Using Quantum ESPRESSO 7.5 with PBEsol, runs at several values of the thickness of a film with (010) faces are made until the minimum direct gap of MgCd3Se2S2 (Cm) is within 0.02 eV of 1.83 eV. Runs are available only at the following settings: 4.2, 6.3, 8.4 and 10.5 Å.

The search starts at 6.3 Å, which gives 1.88 eV. The value is above the target, and a single run cannot tell the direction. A second run at 8.4 Å gives 1.82 eV. This is close enough to 1.83 eV, so no further runs are needed.